At which pressure does the density of VCu3O4 (I-42m) reach 5.47 g/cm³, within 0.01 g/cm³? Calculations with PET-OMat-S in UPET answer this. Runs are available only at 0, 2, 4 and 6 GPa.

A first calculation at 2 GPa yields 5.39 g/cm³. With the value too low and given that pressure raises the density, the search continues at 6 GPa: 5.55 g/cm³.

A straight line through the last two runs reaches the target near 4.0 GPa. The nearest available setting, 4 GPa, gives 5.47 g/cm³. The result is within tolerance, which ends the search after three runs.